Calculations with PBEsol in VASP serve to determine the biaxial strain in the (001) plane at which HfSi3Ge2N8 (C2) reaches a density of 5.935 g/cm³, within 0.010 g/cm³. The accessible settings are limited to -3, -2, -1 and 0 %, and no intermediate values can be run.

At 0 %, the first run gives 5.670 g/cm³. So far the result is too low, and stretching a crystal usually lowers its density. This points to -2 % as the next setting, which yields 5.843 g/cm³. Drawing a straight line through the last two results points to about -3.1 %. At -3 %, the nearest setting available, the result is 5.934 g/cm³. Here the result falls within the tolerance, which concludes the search.

The table below gives every run from this study in the order it was carried out.

```
strain (%)  density (g/cm³)
0                     5.670
-2                    5.843
-3                    5.934
```